Finding the right share of Mg replaced by Be for a chosen volume per atom in MgC2 (rutile)

We set out to find which share of Mg replaced by Be gives MgC2 (rutile) a volume per atom of 12.95 Å³, within 0.10 Å³, by calculating with rVV10 in VASP. Only certain settings are open to the calculations here, namely 0, 25, 50, 75 and 100 %.

We begin at 100 %, which yields 10.09 Å³. The search began at an extreme setting, and the result came out too low. That leaves settings on one side only. Trying 50 % next gives 11.55 Å³. A linear estimate from the last two runs points to roughly 2 %, so the next run is at 0 %, the nearest available, giving 12.91 Å³. The search is over: the run at 0 % gives 12.91 Å³, which meets the target of 12.95 Å³. It took three runs.